**Looking through crystals of space group P4/mmm that contain ruthenium for the right maximum zone-centre phonon frequency without LO shift**

Which of these 8 crystals of space group P4/mmm that contain ruthenium has a maximum zone-centre phonon frequency without LO shift of 307 cm⁻¹, within 3 cm⁻¹? I calculated the maximum zone-centre phonon frequency without LO shift one candidate at a time with HSE06 in the unnamed code. Here is the mean nearest-neighbour distance for each candidate, taken from earlier calculations.

```
candidate  mean nearest-neighbour distance (Å)
Ti5Ru3                                  2.6347
Al2CuRu3                                2.5598
Al4Ni3Ru                                2.4994
Al3Rh2Ru                                2.5479
Al3Ni2Ru                                2.5017
Ti2CuRu                                 2.6494
Al3Cu2Ru                                2.5631
AlRu3W2                                 2.6221
```

Among crystals of space group P4/mmm that contain ruthenium, a larger mean nearest-neighbour distance has mostly gone with a lower maximum zone-centre phonon frequency without LO shift in earlier results, so the search uses that as a guide.

Starting with Al3Rh2Ru, the calculated maximum zone-centre phonon frequency without LO shift is 405 cm⁻¹. Too high. Going to a larger mean nearest-neighbour distance, I picked Ti2CuRu (2.6494 Å), which gives 308 cm⁻¹. This crystal fits the target of 307 cm⁻¹. The search ends here.